Among 16 crystals that contain yttrium, we look for one with a Young's modulus of 63 GPa, within 10 GPa. We calculate candidates one by one with PET-OMAD-S in UPET 0.3.1. Earlier calculations give the volume per atom of each candidate:

| candidate | volume per atom (Å³) |
|---|---|
| Y6GaPbC2 (P4/mmm) | 22.55 |
| YGaGe (P-62m) | 20.19 |
| YGa3N4 (Pm-3m) | 11.05 |
| La2Y2Si3 (P-6m2) | 30.50 |
| Y2Sc2AlN5 (R3m) | 11.80 |
| Y2Sc3N5 (I4/mmm) | 12.50 |
| Y3Si2Cl (P-3m1) | 23.66 |
| YHO2 (Pmn2_1) | 11.24 |
| YVO4 (I4_1/amd) | 13.13 |
| Y2AsP (P4/mmm) | 22.93 |
| YScCu2 (Heusler) | 18.35 |
| YSc3InN5 (Cm) | 12.05 |
| YSc4Al4InN10 (P-1) | 10.52 |
| YNbBe2SiGe (P3m1) | 14.89 |
| YAl2In2N5 (I-4m2) | 13.72 |
| LiYTe2 (R-3m) | 27.51 |

Among crystals that contain yttrium, a larger volume per atom mostly goes with a lower Young's modulus, according to earlier results. This guides our next pick.

For YNbBe2SiGe, our first candidate, the Young's modulus is 257 GPa. Since the value lies above the target, we move to a larger volume per atom and take Y3Si2Cl, at 23.66 Å³. It yields 86 GPa. We need a lower value, so we choose LiYTe2, with a larger volume per atom of 27.51 Å³. Its result is 53 GPa. That value matches the target, 63 GPa, and the search ends after three runs.